Among 9 crystals that contain germanium, we searched for one with a maximum zone-centre phonon frequency without LO shift of 429 cm⁻¹, within 20 cm⁻¹, calculating one candidate at a time with MACE at the MACE-MPA-0 level.

The table below gives the known mean atomic mass for all candidates.

| candidate | structure | mean atomic mass (u) |
|---|---|---|
| HfSi2GeO8 | R3m | 36.3 |
| Nb3Co3SiGe2 | P-6 | 69.9 |
| Mg2GeSn2O8 | C2/m | 37.4 |
| GaPd4Ge | P-6m2 | 94.7 |
| GeBi2Te4 | I-4m2 | 143.0 |
| HfSiGeS6 | P2 | 52.4 |
| ZrCo6Si3Ge3 | P-6m2 | 57.5 |
| ZrTaSi2Ge2 | C2 | 78.9 |
| ScRe6Ge6 | P6/mmm | 122.9 |

For crystals that contain germanium, earlier results indicate that the maximum zone-centre phonon frequency without LO shift is mostly lower where the mean atomic mass is higher. We use this to guide the choice. We began with ScRe6Ge6, whose maximum zone-centre phonon frequency without LO shift comes out as 273 cm⁻¹. The value lies below the target, and the next candidate, GaPd4Ge, has a lower mean atomic mass of 94.7 u. It yields 210 cm⁻¹. For GaPd4Ge, the result moved away from the target rather than toward it, indicating that more than the mean atomic mass is at play. Being too low, this led us to a candidate with a lower mean atomic mass, namely Nb3Co3SiGe2 (69.9 u), for which the calculation gives 391 cm⁻¹. A linear estimate from the last two results places the target near a mean atomic mass of 64.7 u. The closest remaining candidate is ZrCo6Si3Ge3, with 57.5 u. It gives 419 cm⁻¹. Since this lies within the tolerance, this crystal is the one that was looked for, and four runs were needed in all.